The question is at which biaxial strain in the (0001) plane the strain normal to the plane of Sc3InO6 (R3) reaches 1.867 %, within 0.200 %. I answered it with PBE calculations in VASP. Calculations can only be done at -2, -1, +1 and +2 %.

The first run, at +1 %, gives -0.901 %. So far the value is too low. The next setting follows from the fact that a crystal that is stretched in a plane usually gets thinner across it, which points to -2 %. Its result is 1.894 %. That is within the tolerance, so the search stops here. The runs, interpolated, place exactly 1.867 % at around -1.97 %.